Goal: among 12 crystals of space group R-3, one with a volume per atom of 20.61 Å³, within 0.40 Å³. I run r2SCAN in GPAW on the candidates one after the other. For each candidate I already have the mean atomic mass:

| candidate | mean atomic mass (u) |
|---|---|
| CuSnO3 | 46 |
| MgSnB2O6 | 26 |
| PdPt3As8 | 108 |
| Ca3WO6 | 40 |
| C | 12 |
| Li3SbS3 | 34 |
| AlInO3 | 38 |
| MgCdC2S6 | 35 |
| Y3Pd4 | 99 |
| MgMn4S6 | 40 |
| ZnGeO3 | 37 |
| LiAsO3 | 26 |

Among crystals of space group R-3, a higher mean atomic mass has mostly gone with a larger volume per atom in earlier results, so I let that guide the choice. Candidate 1 is MgMn4S6. Result: 17.69 Å³. That falls short, so I went to a higher mean atomic mass with CuSnO3 (46 u): 11.27 Å³. CuSnO3 went the wrong way, contrary to the rule of thumb. Clearly the mean atomic mass is not the only factor. To bring the value up I chose Y3Pd4, whose mean atomic mass of 99 u is higher. Its result is 20.59 Å³. This is within tolerance, so the search ends here after three runs.